The task is to find the biaxial strain in the (0001) plane at which the volume per atom of MgZnO2 (R3m) reaches 12.52 Å³, within 0.04 Å³. revPBE+D3 calculations in SIESTA provide the answer. The available runs cover -2.4, -1.2, 0, +1.2 and +2.4 % and no settings in between.

A first calculation at 0 % returns 12.40 Å³.
The current result is too low, and stretching a crystal usually gives it more volume. The search therefore tries +1.2 % next and obtains 12.60 Å³.
The search ends without a match. Settings 0 % and +1.2 % are neighbours and bracket the target of 12.52 Å³, yet both results fall outside the tolerance. Setting +1.2 % comes closest with 12.60 Å³. Linear interpolation between the two places the target at about +0.7 %.